Finding the biaxial strain in the (0001) plane that gives ScGaCu2O4 (P-3m1) the wanted band gap

At which biaxial strain in the (0001) plane does ScGaCu2O4 (P-3m1) have a band gap of 1.130 eV? We accept a deviation of 0.020 eV. The calculations use PBEsol+U in SIESTA 5.4.2. The structures used here come from an earlier relaxation with PBE, which is another method. Only the settings -3, -1.5, 0, +1.5 and +3 % can be used for the runs.

We start at 0 %. The result is 1.031 eV. This falls short of the target. One point is not enough to choose a direction. At -3 % we get 1.222 eV. A straight line through the last two points crosses the target near -1.6 %. The closest setting we can run is -1.5 %. It gives 1.137 eV. We are close enough to 1.130 eV now, so we stop. In total we made three runs.